Which of 9 crystals that contain sodium has a volume per atom of 21.83 Å³, within 0.60 Å³? We calculate the volume per atom with PBE+D3(BJ) in VASP 6.6.1, one candidate at a time.

The table below lists the mean atomic mass of each candidate, which is already known.

```
candidate	mean atomic mass (u)
NaCl (P-1)	29.22
NaTe4 (P4/mmm)	106.68
Na2F (P-1)	21.66
NaI (Cmmm)	74.95
NaP6 (P6/mmm)	29.83
NaH (rock salt)	12.00
Na2F (CdI2 type)	21.66
Na2Te (antifluorite)	57.86
K16Na (Pmm2)	38.15
```

For crystals that contain sodium, a higher mean atomic mass mostly goes with a larger volume per atom, according to earlier results. This helps us decide which candidate to try.

For K16Na, our first candidate, the calculation gives 67.32 Å³. That is too high, so the next candidate should have a lower mean atomic mass: NaH, with 12.00 u. It gives 13.11 Å³. The value is too low, so we choose NaP6, which has a higher mean atomic mass of 29.83 u. The calculation gives 21.30 Å³. That is close enough to the target of 21.83 Å³, so the search ends with this crystal after three runs.